### Minimum direct gap of NaAuC2N2 (R-3) as a function of pressure, and where it meets the target

The task was to find, by calculation with optB88-vdW in VASP, the pressure at which NaAuC2N2 (R-3) has a minimum direct gap of 0.29 eV within 0.04 eV. The structures used here come from an earlier relaxation with r2SCAN, not with the method used for these values. Keep in mind that we can run it at 0, 2.5, 5, 7.5 and 10 GPa, and at no other setting.

The first run, at 0 GPa, gave 1.51 eV.

The first run was at one end of the available settings, and its result came out too high. That leaves only the settings on one side, so the next run used 2.5 GPa, which gives 1.00 eV.

A straight line through the last two runs reaches the target at about 6.0 GPa. The nearest setting available is 5 GPa, which gave 0.66 eV.

The linear estimate from the two latest runs is about 7.7 GPa. At 7.5 GPa, the nearest setting available, the result was 0.40 eV.

The result moved towards the target but didn't reach it, so I went on to 10 GPa, which gave 0.20 eV.

The two neighbouring settings 7.5 GPa and 10 GPa give results on either side of 0.29 eV, and neither is within the tolerance. The better of them is 10 GPa, with 0.20 eV. A straight line between the two results meets the target at about 8.9 GPa, which falls between the available settings.